Our goal here: a minimum direct gap of 0.94 eV for Rb6CuAuO2 (P-6m2), within 0.01 eV, by choosing the right biaxial strain in the (0001) plane. All runs are done with PBE+D4 in CP2K. Structure relaxation was done beforehand, using PBEsol. The settings we are able to run are 0, +1.2, +2.4 and +3.6 %, and no others.

Our starting point is +1.2 %, with a result of 0.98 eV. We are above the target and do not yet know which way to go, so we also run at +3.6 %. That gives 0.91 eV.

Drawing a straight line through the last two results, the target lies near +2.6 %. The nearest available setting, +2.4 %, gives 0.94 eV. That is close enough to 0.94 eV, and the search ends after three runs.